## Search over pressure for the lattice parameter a of SiC (P6_3mc)

The question is which pressure brings the lattice parameter a of SiC (P6_3mc) to 3.0345 Å, within 0.0030 Å. It is answered with PBEsol in Quantum ESPRESSO. The data set covers 0, 4, 8 and 12 GPa and no other settings.

The search begins at 12 GPa, with a result of 3.0279 Å.

So far the result is too low. We know that pressure usually shortens the lattice parameters. This points to 8 GPa, which gives 3.0434 Å. There is no setting within the tolerance. The target, 3.0345 Å, lies between the results for 8 GPa and 12 GPa. No other setting falls between these two. Of the two, 12 GPa is closer, with 3.0279 Å. A linear estimate for the target is about 10.3 GPa.